Searching crystals that contain mercury for a wanted volume per atom

We search 11 crystals that contain mercury for one whose volume per atom equals 23.3 Å³ within 0.4 Å³. Each candidate in turn gets a calculation with PBE in the unnamed plane-wave code. For every candidate, we already know the mean atomic mass, listed here:

| candidate | structure | mean atomic mass (u) |
|---|---|---|
| CdHgTeSe | P3m1 | 129.9 |
| Mg3ZnHg2Te6 | P3m1 | 108.8 |
| Cd7HgSe2S6 | Cm | 83.6 |
| CdHg5Se6 | Pm | 132.4 |
| HgPbTe2 | R3m | 165.7 |
| HgPb2TeSe2 | Immm | 150.1 |
| AuHgSn8 | C222 | 134.7 |
| SrAg2Hg | Cmcm | 126.0 |
| Zn3HgTe2SeS | Cm | 95.4 |
| BaHgSeO | Pm | 108.2 |
| Zn2CdHgS4 | P3m1 | 71.5 |

To choose among the candidates, the search uses what earlier results show for crystals that contain mercury, namely that a higher mean atomic mass mostly comes with a larger volume per atom.

1. For HgPbTe2, the first candidate, the calculated volume per atom is 42.6 Å³.
2. This is too high, so the next candidate has a lower mean atomic mass: Cd7HgSe2S6, with 83.6 u. It gives 27.0 Å³.
3. The result lies above the target. We therefore turn to Zn2CdHgS4, whose mean atomic mass of 71.5 u is lower, and obtain 23.2 Å³.

With this result, the search has found the crystal it needs.